## Finding the biaxial strain in the (001) plane that gives Ti2N (I4_1/amd) a wanted in-plane stress

We look for the biaxial strain in the (001) plane that brings the in-plane stress of Ti2N (I4_1/amd) to -15.734 GPa, allowing a deviation of 1.000 GPa. The runs are PBE calculations carried out in VASP 6.6.1. Calculations are available only at -3, -1.5, +1.5 and +3 %, so the answer has to be chosen from among these settings.

We begin at +3 % and obtain 11.034 GPa. As the value we have is too high, we use the fact that more stretching needs more tensile stress to decide where to go next. This points to -1.5 %, for which the calculation gives -7.322 GPa. The linear estimate from the last two runs is about -3.6 %, so the next run is at the nearest available setting, -3 %. It gives -15.994 GPa. The result agrees with -15.734 GPa to within the tolerance, and no further runs are needed.